We look for a crystal with a Young's modulus of 98.0 GPa, allowing 4.0 GPa. There are 9 candidates, all crystals of three elements. The calculations use MACE-MPA-0 in MACE 0.3.16, one candidate at a time. We already have the volume per atom of each candidate from earlier calculations. They are listed below.

| candidate | volume per atom (Å³) |
|---|---|
| Cs3CuGe4 (Pmmn) | 36.493 |
| YAsO3 (R3m) | 17.952 |
| Al4CuAg (P4/mmm) | 18.409 |
| ZrCdO3 (R32) | 13.909 |
| ZrV3N4 (Pm-3m) | 9.730 |
| Ta2Si3C5 (R3m) | 12.103 |
| Co2Cu2Ag (C2/m) | 12.890 |
| Pt2SeO (P4/mmm) | 15.506 |
| VAlCo2 (Heusler) | 11.866 |

For crystals of three elements, those with a larger volume per atom mostly have a lower Young's modulus. This guides the choice.

1. First candidate: YAsO3. Result: 59.0 GPa.
2. This is too low, so we need a smaller volume per atom. ZrCdO3 has 13.909 Å³. Its result is 96.2 GPa.

So this is the crystal we wanted. It meets 98.0 GPa.